The strain along [100] under uniaxial stress that gives Nb3AsP2 (Imm2) a chosen mean nearest-neighbour distance

The task is to find a strain along [100] under uniaxial stress for Nb3AsP2 (Imm2). At that strain along [100] under uniaxial stress, the mean nearest-neighbour distance should be 2.5731 Å, within 0.0005 Å. Calculations with PET-OMat-S in UPET 0.3.1 answer this. The settings at which a calculation may be performed are restricted to -2, -1, 0, +1 and +2 %.

The first run is at 0 %. It gives 2.5681 Å. So far the result was too low. It is known that stretching a crystal usually moves its atoms apart. That pointed to +1 % as the next setting. The run gave 2.5707 Å.

A linear estimate puts the target near +1.9 %. The nearest setting available is +2 %. There the result is 2.5734 Å. The target is met within the tolerance. That ends the search after three runs.